**Finding the strain along [0001] under uniaxial stress that gives AlInAs2 (R3m) a chosen band gap**

The task is to find the strain along [0001] under uniaxial stress at which AlInAs2 (R3m) has a band gap of 1.377 eV, give or take 0.010 eV. We use HSE06@PBE in GPAW and try one setting after another. It is important to know that the atomic positions and cell shapes came from an earlier relaxation with r2SCAN. Only -3, -2, -1 and 0 % are available as settings for the runs, and any answer must be chosen from among them.

To get started, we calculate at 0 % and obtain 1.235 eV.

Since the first run sat at the edge of the available settings and its value was too low, all remaining candidates lie on one side. Of these, -2 % comes next, and it gives 1.375 eV. The result lies within the tolerance, which means the search is finished. Reaching 1.377 eV took two runs.